## Search over pressure for a chosen volume per atom in AuSn (NiAs type)

At which pressure does the volume per atom of AuSn (NiAs type) come to 22.794 Å³, within 0.080 Å³? Calculations with MACE-MPA-0 in MACE are used to answer this. Calculations are available only at the following settings: 0, 2, 4 and 6 GPa.

A first calculation at 0 GPa gives 23.847 Å³. Because pressure lowers the volume per atom, a value that is too high points the search towards 2 GPa, where the result is 23.254 Å³. On a straight line through the two latest runs, the target falls at about 3.6 GPa. At 4 GPa, the nearest setting, the value is 22.749 Å³. That is close enough to 22.794 Å³, and no further runs are made. In total three runs were needed.